The target was a volume per atom of 15.52 Å³, within 0.10 Å³, for Si2GeSnO8 (P3), to be reached by choosing the pressure. The calculations were done with PBEsol in Quantum ESPRESSO 7.5. The calculations could be set up only at the following settings: 0, 2, 4, 6 and 8 GPa.

At 0 GPa, the first result was 18.14 Å³.

The value so far was too high. Since pressure lowers the volume per atom, the next run used 2 GPa, which gave 17.19 Å³.

A straight line through the last two runs reached the target at about 5.5 GPa. The nearest available setting was 6 GPa, which gave 15.97 Å³.

From the last two runs, a linear estimate placed the target near 7.5 GPa. The closest setting that could be used was 8 GPa, where the value was 15.55 Å³.

Since this lay within the tolerance, the search was complete.

Every run mentioned above appears in the table below, in the order it was made.

```json
[
  {"pressure (GPa)": 0, "volume per atom (Å³)": 18.14},
  {"pressure (GPa)": 2, "volume per atom (Å³)": 17.19},
  {"pressure (GPa)": 6, "volume per atom (Å³)": 15.97},
  {"pressure (GPa)": 8, "volume per atom (Å³)": 15.55}
]
```